### Crystals of space group I-4 screened for a target bulk modulus

Which of 12 crystals of space group I-4 has a bulk modulus of 139.11 GPa, to within 3.00 GPa? Candidates are calculated one after another with PET-OMat-S in UPET 0.3.1.

The following table lists the mean nearest-neighbour distance of the candidates, taken from previous calculations.

| candidate | mean nearest-neighbour distance (Å) |
|---|---|
| Li2BeSnS4 | 2.246 |
| Si9Sn | 2.389 |
| Hf5GeN8 | 1.980 |
| Si9Pb | 2.396 |
| VCu4O4 | 1.914 |
| Si9Ge | 2.372 |
| Cd2SiSnP4 | 2.387 |
| MgZnCd2Te4 | 2.750 |
| VBi2AsO8 | 1.863 |
| Li2InBS4 | 2.144 |
| LuV2BiO8 | 1.862 |
| Cd2GePbAs4 | 2.573 |

Among crystals of space group I-4, earlier results indicate that a larger mean nearest-neighbour distance mostly goes with a lower bulk modulus. The choice of candidates follows this trend.

Calculated first, Cd2GePbAs4 gives a bulk modulus of 44.72 GPa. Too low. The search turns to LuV2BiO8, whose mean nearest-neighbour distance of 1.862 Å is smaller, and finds 138.13 GPa. This lies within the tolerance around the target of 139.11 GPa, so this crystal is the one sought. The search required two runs.